## Searching crystals of three elements for a target mean nearest-neighbour distance

Using PBEsol in the unnamed plane-wave code, we calculated the mean nearest-neighbour distance for one candidate at a time in order to find which of 16 crystals of three elements reaches 1.93 Å within 0.03 Å. The following table gives the known mean atomic mass of each candidate.

```
candidate	structure	mean atomic mass (u)
LaYO3	R32	55.2
In2CdO4	spinel	58.0
CdPtF6	R-3	52.7
LiCo2O3	C2/c	28.8
TiNbPd14	Cmmm	101.9
MgGeN2	R-3m	31.2
In4NiPd	P4/mmm	104.1
CaSn3Se4	Pm-3m	89.0
Sr3CdO4	Pm-3m	54.9
CaHfN2	R-3m	61.6
V2W3C5	P-6m2	71.3
AlRu3W2	P4/mmm	116.3
CoIrW	Imma	145.0
Hf2CN	P4/mmm	95.7
AlGaO3	Cc	28.9
Zr4As3N	Pm-3m	75.5
```

The selection relied on a trend seen in earlier results for crystals of three elements, in which a higher mean atomic mass usually accompanies a larger mean nearest-neighbour distance. The search started with In4NiPd, yielding 2.68 Å. The result lies above the target. The next candidate, LiCo2O3, has a lower mean atomic mass (28.8 u) and gave 1.95 Å. This crystal thus satisfies the target of 1.93 Å and concludes the search.